Picking a crystal by its maximum zone-centre phonon frequency without LO shift from crystals that contain germanium

The question is which of 12 crystals that contain germanium has a maximum zone-centre phonon frequency without LO shift of 497.46 cm⁻¹, to within 20.00 cm⁻¹. To answer it, we calculate the maximum zone-centre phonon frequency without LO shift candidate by candidate, using LDA in CP2K 2026.2.

The table below lists the volume per atom for each candidate, taken from earlier calculations.

```
candidate       structure  volume per atom (Å³)
Ge7C                   R3                17.596
Si2GeC               P3m1                14.481
Ni3Ge          Cu3Au type                10.590
SiGePbC              P3m1                18.632
Ge2Sb2Se5           P-3m1                23.592
SiGe3                 R3m                21.193
GeBi2Te2Se2          R-3m                27.199
GaInGe2Te5            R3m                27.034
GeBi2Te3S             R3m                28.726
Ga2GeTe4            I-4m2                26.315
Zn2Ge        antifluorite                16.855
Ge2Sn2TeSe3        P4/mmm                24.605
```

For crystals that contain germanium, a larger volume per atom mostly goes with a lower maximum zone-centre phonon frequency without LO shift, as earlier results show. That helps us decide which candidate to try.

1. Our first candidate, GaInGe2Te5, gives 196.65 cm⁻¹.
2. Too low. So we look for a smaller volume per atom and choose SiGePbC, at 18.632 Å³. Its result is 709.93 cm⁻¹.
3. A linear estimate based on the last two results points to a volume per atom of about 22.110 Å³. We pick SiGe3, whose volume per atom of 21.193 Å³ is nearest among the remaining crystals, and get 402.09 cm⁻¹.

Here the search comes to an end without a hit. To see why, look at the range: based on what we have computed and the rule behind the search, the volume per atom should sit between 18.632 Å³ and 21.193 Å³. Every candidate still left lies outside it. Of the crystals we did compute, SiGe3 came closest, with 402.09 cm⁻¹.